Candidates from 11 crystals that contain silicon are calculated one by one with PBEsol in VASP 6.6.1 until one has a heat capacity at 300 K of 24.12 J/(K·mol of atoms) within 0.30 J/(K·mol of atoms).

The volume per atom of each candidate, known from earlier calculations, is listed below.

| candidate | structure | volume per atom (Å³) |
|---|---|---|
| Si3SnO8 | Pmmm | 8.98 |
| LaCu2Si2 | Fmmm | 16.60 |
| Zr2SiGeO8 | I-4 | 10.10 |
| MoSiAs | P4/nmm | 15.11 |
| TaSiC2 | P-4m2 | 12.25 |
| Cu2HgSiTe4 | I-42m | 27.38 |
| HfBeSi | P6_3/mmc | 13.81 |
| ZnSiAs2 | I-42d | 21.39 |
| SiGe3 | P-4m2 | 21.98 |
| Ni2SiGe3 | Pn-3m | 14.66 |
| Si3Sn | Fmm2 | 24.54 |

The choice uses the trend found earlier for crystals that contain silicon: a larger volume per atom mostly comes with a higher heat capacity at 300 K.

The search begins with SiGe3, with a heat capacity at 300 K of 22.43 J/(K·mol of atoms). This is too low, so a crystal with a larger volume per atom follows: Si3Sn (24.54 Å³), which gives 21.40 J/(K·mol of atoms). Contrary to the rule of thumb, the result moved away from the target with Si3Sn. Factors other than the volume per atom play a role, and we go on. Since the result is too low, we turn to a larger volume per atom and take Cu2HgSiTe4 (27.38 Å³). It gives 23.93 J/(K·mol of atoms). This is the crystal sought, and the search ends.